I searched 9 crystals that contain indium for a minimum direct gap of 1.95 eV, allowing 0.07 eV either way, calculating one candidate at a time with PBE in the unnamed code.

The table below lists the formation energy of each candidate, taken from earlier calculations.

```
candidate   structure  formation energy (eV/atom)
Zn2In2CdO6        R3m                       -1.34
Ga3InO6           R-3                       -1.70
YSc2In2N5         R3m                       -0.92
AlInCu2O4       P-3m1                       -1.48
YGa2InN4           Cm                       -0.27
Ga3InP4          Amm2                       -0.36
AlInO3       P6_3/mmc                       -2.23
Al3InO6            Cm                       -2.56
In2SiGeO7          Cm                       -1.90
```

The choice of candidates follows earlier results for crystals that contain indium: there, those whose formation energy is higher mostly have a minimum direct gap that is smaller.

I calculated Al3InO6 first. The result was 3.32 eV.

Too high. I picked Zn2In2CdO6 next, with a higher formation energy of -1.34 eV/atom, and obtained 0.43 eV.

From a linear estimate through the last two results, the target lies near a formation energy of -1.98 eV/atom. The closest remaining candidate is In2SiGeO7, at -1.90 eV/atom. It gave 2.26 eV.

The last two results place the target at a formation energy of about -1.81 eV/atom on a straight line. Nearest among the remaining crystals is Ga3InO6 (-1.70 eV/atom), which gave 1.91 eV.

That is the crystal I was looking for: Ga3InO6, with 1.91 eV, found in four runs.